The volume per atom of CaWO4 (I4_1/a) is to be brought to 12.87 Å³, within 0.02 Å³, by choosing the strain along [001] under uniaxial stress. r2SCAN calculations in VASP 6.6.1 are used. The possible settings are -3, -1.5, 0, +1.5 and +3 %. Values between them were not calculated.

A first calculation at 0 % yields 13.09 Å³. The result so far was too high. Since stretching a crystal usually gives it more volume, the next run used -3 %. It gave 12.87 Å³. The result lies within the tolerance. No further runs were needed.